Target: a volume per atom of 11.8 Å³, within 0.2 Å³, among 10 crystals that contain nickel. Each candidate is calculated separately with MACE-MPA-0 in MACE 0.3.16. For reference, the mean atomic mass of each candidate, known beforehand:

| candidate | structure | mean atomic mass (u) |
|---|---|---|
| NiCu | I4_1/amd | 61.12 |
| Ti5NiPb2B | Amm2 | 80.36 |
| CoNi2IrSi8 | R-3m | 49.43 |
| CoNi3 | C2/m | 58.75 |
| CoNi | Fd-3m | 58.81 |
| Hf2AlNi2 | P4/mbm | 100.27 |
| Al4Ni2PtIr | Pmm2 | 76.58 |
| Ni2Pt2SiGe3 | Pm | 94.19 |
| InNiCuAg | P4/mmm | 86.23 |
| LiZn2Ni | Heusler | 49.10 |

Earlier results for crystals that contain nickel show that those with a higher mean atomic mass mostly have a larger volume per atom as well. That guides which candidate to try. The first run is for CoNi: 11.0 Å³. That's too low, so next is a crystal with a higher mean atomic mass: NiCu, at 61.12 u. It gives 11.4 Å³. Too low. Going to a higher mean atomic mass, I picked Al4Ni2PtIr (76.58 u), which gives 13.2 Å³. Nothing found after three runs. The goal was 11.8 Å³, and the results point to a mean atomic mass somewhere between 61.12 u and 76.58 u. No candidate left to try sits in that range. The nearest value came from NiCu, with 11.4 Å³.